To find the number of layers giving WSe2 (P6_3/mmc) a band gap of 1.288 eV (tolerance 0.030 eV), a series of rVV10 calculations was carried out in Quantum ESPRESSO. Runs can be carried out at 1, 2, 3 and 5 layers, and nowhere in between.

The first run, at 5 layers, gives 1.002 eV.

With the first result too low at an end of the range, only one side of the settings was left to try. Setting 3 layers came next and yielded 1.102 eV.

Continuing in the same direction, the next run at 2 layers gives 1.277 eV.

As this is within the tolerance around the target, the search ends.